The task is to find the strain along [1-100] under uniaxial stress that gives SrGa2 (P6/mmm) a Fermi velocity of 6.127 ×10⁵ m/s, to within 0.010 ×10⁵ m/s. The Fermi velocity is calculated with r2SCAN in GPAW. Only the settings -0.8, 0, +0.8 and +1.6 % can be computed.

A first calculation at 0 % gives 6.079 ×10⁵ m/s. The result lies below the target. A single run cannot reveal the trend, so the next run is at -0.8 %. The value there is 6.129 ×10⁵ m/s. The tolerance is satisfied. The search therefore ends. By interpolation, a value of precisely 6.127 ×10⁵ m/s corresponds to about -0.768 %.